**Strain along [0001] under uniaxial stress as a control on the band gap of Mo2Te3Se (P3m1)**

This section traces a search for the strain along [0001] under uniaxial stress at which the band gap of Mo2Te3Se (P3m1) equals 0.53 eV, within 0.01 eV, based on optB88-vdW calculations performed in SIESTA. The crystal structures entering these calculations had been relaxed with rev-vdW-DF2 in a prior step. It should be kept in mind that the calculations were restricted to -3, -2, -1 and 0 %.

A first calculation at 0 % gives a value of 0.58 eV.
Starting from an end setting, the search obtained a value above the target, so only settings on the opposite side remain under consideration. Of these, -2 % is taken next and gives 0.47 eV.
From a linear estimate based on the last two runs, the target should lie near -0.9 %. A run at the nearest available setting, -1 %, gives 0.53 eV.
The value falls within the tolerance, and the search stops here, having used three runs.